Target: a volume per atom of 17.792 Å³ for MnCuSb (I-4m2), within 0.010 Å³. The strain along [001] under uniaxial stress is varied in PBEsol runs with VASP. We can run at -2, -1, 0, +1 and +2 % only.

A first run at 0 % yields 17.820 Å³.

Stretching a crystal usually gives it more volume. With the current value too high, the next setting is -1 %, which yields 17.771 Å³.

No setting meets the target 17.792 Å³. The neighbouring settings -1 % and 0 % bracket it without either result falling within tolerance, and -1 % comes closest with 17.771 Å³. Linear interpolation between them puts the target near -0.6 %.